Among 13 crystals that contain strontium, one with a volume per atom of 10.68 Å³ (tolerance 0.70 Å³) is sought. Candidates are calculated one by one using PBEsol in VASP 6.6.1. For guidance, the mean atomic mass of each candidate is known and tabulated here.

\begin{tabular}{lrr}
\hline
candidate & structure & mean atomic mass (u) \\
\hline
Na4SrCO & P-6m2 & 30 \\
SrZnTeSe & R3m & 90 \\
BaSrF4 & R-3m & 50 \\
Sr2TlAsCl2 & P-6m2 & 88 \\
Sr3Ge2As4 & P2\_1/c & 79 \\
Sr2ZrPbO6 & I4/m & 57 \\
BaSrScSbO6 & R3 & 49 \\
Ba2SrCaTi4O12 & I4/mmm & 39 \\
SrTiSi2 & Pmc2\_1 & 48 \\
Sr2CrCoO6 & P4/mmm & 38 \\
Sr2RuGeO6 & I4/m & 44 \\
Sr3Nb2SnO9 & P4/mmm & 47 \\
Sr2SeS & R-3m & 72 \\
\hline
\end{tabular}

Guiding rule, from earlier results for crystals that contain strontium: the mean atomic mass and the volume per atom mostly rise together, so a higher mean atomic mass points to a larger volume per atom.

The search begins with Ba2SrCaTi4O12, for which the result is 12.12 Å³. The value exceeds the target. Next is Sr2CrCoO6, which has a lower mean atomic mass (38 u). Result: 10.83 Å³. The value agrees with 10.68 Å³ within tolerance, which identifies this crystal as the one being searched for.